We look among 11 films with (100) faces for one with a minimum direct gap of 1.8 eV, within 0.1 eV. Each candidate is calculated separately with PBE in VASP. Previous calculations have already given the mean nearest-neighbour distance of all candidates, summarised below.

```
candidate	crystal structure	film	mean nearest-neighbour distance (Å)
HfO2(100)	P4_2/nmc	7.2 Å	2.02
HfTiO4(100)	I-4m2	7.8 Å	1.91
TiSiO4(100)	Cmmm	6.3 Å	1.76
LiBeP(100)	P4/nmm	3.6 Å	2.21
Zn4CdTe4S(100)	Imm2	6.5 Å	2.53
In3Sb2P(100)	I-4m2	9.1 Å	2.72
LaTi2TaO8(100)	I-4m2	3.5 Å	1.86
Cd5TeSe4(100)	I-4m2	4.5 Å	2.63
Na2BiSbO4(100)	C2	5.9 Å	2.11
In5AsP4(100)	I-4m2	8.5 Å	2.57
Na2PdAs2(100)	Cmcm	6.0 Å	2.66
```

For films with (100) faces, earlier results suggest a simple rule: a larger mean nearest-neighbour distance usually means a smaller minimum direct gap. We let this rule steer the search. The first calculation, for Na2PdAs2(100), gives 0.6 eV. With the value too low, the next choice is LiBeP(100), which has a smaller mean nearest-neighbour distance of 2.21 Å and gives 1.8 eV. So this is the crystal we were looking for.